Among 11 crystals of four elements, which one comes to an effective electron mass of 0.58 mₑ, within 0.03 mₑ? To find out, PBEsol calculations are run in CP2K, one crystal at a time.

Earlier calculations give the following values of minimum direct gap for the candidates.

```
candidate	structure	minimum direct gap (eV)
ScGa2BP4	Pm	0.860
Mg2HfTiO6	Fm-3m	1.176
Al2InAs2P	P3m1	0.798
Ba2CdHgS4	Pmn2_1	1.325
ScAl2BiO6	R3	2.803
LaTi2CuO6	P4/mmm	1.257
ZnAlInO4	R3m	1.724
Ba2TaGaO6	Fm-3m	4.007
SiGeSnO6	P2	2.691
Ba2ScTaO6	P4/mmm	1.214
LuTaPb2O6	R3	1.628
```

Earlier results for crystals of four elements show that those with a larger minimum direct gap mostly have a larger effective electron mass. This guides the choice of the next candidate. The first candidate is ScGa2BP4, with an effective electron mass of 0.47 mₑ. Since the value lies below the target, we take Ba2ScTaO6, whose minimum direct gap is larger at 1.214 eV. Its result is 0.53 mₑ. From the last two results, a straight line meets the target at a minimum direct gap of roughly 1.509 eV. Among those left, LuTaPb2O6 is nearest with 1.628 eV, and its result is 1.10 mₑ. Through the last two results a straight line suggests a minimum direct gap near 1.250 eV. LaTi2CuO6, at 1.257 eV, is the nearest of the remaining candidates and gives 0.57 mₑ. This crystal is the one that was looked for, so the search stops here.